**Finding the strain along [1-100] under uniaxial stress at which InSbTe2Se (R3m) reaches a given transverse strain**

In this exercise we look for the strain along [1-100] under uniaxial stress at which InSbTe2Se (R3m) has a transverse strain of -0.30 %, within 0.05 %. The calculations are done with PBE+D3(BJ) in VASP. Runs are available only at -1.5, -0.75, +0.75 and +1.5 %, and no intermediate settings may be used.

At +1.5 %, the starting point, the result is -0.55 %.

So far the value is too low. Since a crystal that is stretched in one direction usually shrinks across it, the next setting should lie on the side that corrects this, and we therefore try +0.75 %, which gives -0.28 %. Since this is close enough to the target of -0.30 %, no further runs are needed.